This entry finds the biaxial strain in its plane at which the film height of InSbTe3 (single layer) reaches 7.06 Å, within 0.01 Å. Calculations with PBEsol in VASP supply each value. Runs are possible at -1.5, -0.75, 0, +0.75 and +1.5 % only.

The search begins at -1.5 %, which yields 7.18 Å. The first result, from a setting at the end of the range, lies above the target. The remaining settings all lie on one side, and the search picks -0.75 % from them. This run returns 7.12 Å.

A linear estimate from the last two runs puts the target near 0.00 %. The run at 0 %, the closest setting available, gives 7.07 Å. With this result inside the tolerance, the search concludes after three runs.